The task is to find the share of W replaced by Mo at which W2SeS3 (single layer) has an ionisation energy of 5.59 eV, to within 0.01 eV. The calculations use PBE in CP2K. Calculations are available only at the following settings: 0, 25, 50, 75 and 100 %.

A first calculation at 50 % yields 5.65 eV.

That lies too high. To learn which way the value moves, a second run is made at 0 %. It gives 5.51 eV.

A linear estimate from the last two results puts the target near 29 %. We run the closest available setting, 25 %, and obtain 5.59 eV.

Since this lies within the tolerance, the search is finished.